## Exercise: screening crystals that contain phosphorus by heat capacity at 300 K

Among 14 crystals that contain phosphorus, one with a heat capacity at 300 K of 23.8 J/(K·mol of atoms), within 0.1 J/(K·mol of atoms), is to be found. Candidates are calculated one by one with PET-OMAD-S in UPET. Earlier calculations give the mean nearest-neighbour distance of each candidate, listed in the table below.

| candidate | mean nearest-neighbour distance (Å) |
|---|---|
| CaCd2P2 (P-3m1) | 2.67 |
| Ga2AsP (P3m1) | 2.38 |
| AlInP2 (P-4m2) | 2.42 |
| In3SbP2 (I-4m2) | 2.61 |
| Al4SbAs2P (R3m) | 2.45 |
| Ga3SbP2 (I-4m2) | 2.42 |
| BaSr3Li4P4 (C2/m) | 2.74 |
| In4SbAs2P (R3m) | 2.63 |
| Al2SbP (P3m1) | 2.45 |
| AlGa2P3 (P3m1) | 2.36 |
| Al2GaSb2P (Cm) | 2.46 |
| In4As3P (P-43m) | 2.59 |
| AlP (wurtzite) | 2.37 |
| AlIn3P4 (P-4m2) | 2.48 |

For crystals that contain phosphorus, earlier results suggest that the heat capacity at 300 K tends to be higher when the mean nearest-neighbour distance is larger. We let this guide the search. A calculation for Ga3SbP2 comes first and yields 22.8 J/(K·mol of atoms). This is too low, so we turn to a crystal with a larger mean nearest-neighbour distance: In4As3P, with 2.59 Å. It gives 23.6 J/(K·mol of atoms). From a straight line through the last two results we estimate a mean nearest-neighbour distance of 2.63 Å. The nearest candidate left is In4SbAs2P, with 2.63 Å, giving 23.7 J/(K·mol of atoms). That matches the target of 23.8 J/(K·mol of atoms), and the search is complete.